There are 11 crystals of space group I-42d to choose from, and the one wanted has a band gap of 3.588 eV, to within 0.060 eV. Its band gap is found by calculations with PBEsol in the unnamed code, done for one candidate after another.

The table below lists the volume per atom of each candidate, taken from earlier calculations.

```
candidate	volume per atom (Å³)
AlAuS2	20.41
Mg2ZrO4	13.55
Ga2SbP	23.89
AuBS2	15.60
Ga2GeTe	26.26
InCuSe2	24.07
ZnSiBi2	30.15
Zn2SeS	20.72
Ga2GeS	21.91
MgHgSe2	27.42
ScCuS2	20.25
```

For crystals of space group I-42d, previous calculations suggest that a larger volume per atom usually goes together with a smaller value of the band gap. The search made use of this trend.

ZnSiBi2 is calculated first, with a result of 0.000 eV. Since the result is below the target, a crystal with a smaller volume per atom is chosen next. This is Mg2ZrO4, whose volume per atom is 13.55 Å³, and it gives 3.616 eV. Since this lies within the tolerance, this crystal is the one being searched for.